We searched 8 crystals of space group P2/m for a density of states near the Fermi level of 0.199 states/eV per atom within 0.010 states/eV per atom, calculating one candidate at a time with rVV10 in VASP 6.6.1. Prior to these runs, each structure was relaxed with PBE+D3(BJ). Listed below is the mean atomic mass of each candidate, already known:

| candidate | mean atomic mass (u) |
|---|---|
| ZrSnSe2S2 | 72.00 |
| NbSbSe4 | 88.43 |
| ZrSnSe4 | 87.64 |
| HfTaTe2S2 | 113.13 |
| ZrSnTe2Se2 | 103.85 |
| ScNbSe4 | 75.62 |
| ZrWTe2Se2 | 114.70 |
| VSnS4 | 49.65 |

Following earlier results for crystals of space group P2/m, in which a higher mean atomic mass mostly came with a higher density of states near the Fermi level, the choice is made accordingly.

1. First up is ScNbSe4: 0.218 states/eV per atom.
2. Since the value is too high, we pick ZrSnSe2S2 with its lower mean atomic mass (72.00 u) and obtain 0.204 states/eV per atom.

The result is within tolerance, so this is the crystal sought, and the search ends after two runs.